We want the volume per atom of GaAlAs2 (R3m) to be 23.18 Å³, within 0.03 Å³. The question is which strain along [0001] under uniaxial stress gives this. Calculations with PBEsol in CP2K answer it. A calculation is possible at -4.5, -3, -1.5 and 0 %, but at no other setting.

At -3 %, the first calculation gives 22.99 Å³. We have a value that is too low. It is known that stretching a crystal usually gives it more volume. This points to -1.5 % as the next setting. That run gives 23.19 Å³. This value is close enough to the target of 23.18 Å³. The search stops here. For exactly 23.18 Å³, interpolation between the runs gives about -1.58 %.